### Finding the biaxial strain in the (001) plane that gave Ti4MoN5 (C2/m) a set volume per atom

Aim of this series: the biaxial strain in the (001) plane giving Ti4MoN5 (C2/m) a volume per atom of 9.272 Å³ within 0.020 Å³, found from runs with PBEsol in the unnamed plane-wave code. Runs were possible only at -3, -2, -1 and 0 %.

A first calculation at 0 % gave 9.393 Å³. So far the result was too high. It is known that stretching a crystal usually gives it more volume. On that basis -1 % was chosen next. It gave 9.272 Å³. That met the target within the tolerance. The search was closed after two runs.